## Target mean nearest-neighbour distance of ZrHfO4 (I4_1/a) and the strain along [001] under uniaxial stress that yields it

This section determines the strain along [001] under uniaxial stress that gives ZrHfO4 (I4_1/a) a mean nearest-neighbour distance of 2.0710 Å, within 0.0010 Å, from PBEsol calculations in VASP. The available settings are limited to -2.4, -1.2, 0, +1.2 and +2.4 %.

At 0 %, the first calculation yields 2.0597 Å. This is too low, and a single run does not show which way to go, so we add a run at +1.2 %. It gives 2.0544 Å. The last two runs define a straight line that meets the target at about -2.6 %. We therefore calculate at -2.4 %, the nearest option, which gives 2.0713 Å. The result meets the target of 2.0710 Å within the tolerance, so the search stops after three runs.